**Finding the pressure that gives La4Y2O9 (C2/m) the wanted band gap**

We looked for the pressure at which the band gap of La4Y2O9 (C2/m) comes to 3.69 eV, give or take 0.01 eV. All runs were done with PBEsol in Quantum ESPRESSO 7.5. The available runs cover 0, 5, 10 and 15 GPa, and nothing in between or beyond.

Starting at 0 GPa, we get 3.76 eV. An extreme setting was tried first. The value there is too high. Only one direction is left open. Setting 5 GPa is run next. It yields 3.73 eV. A straight line through the last two runs reaches the target at about 11.7 GPa. The nearest available setting is 10 GPa, which gives 3.69 eV. That counts as a match for the target, and the search ends here after three runs.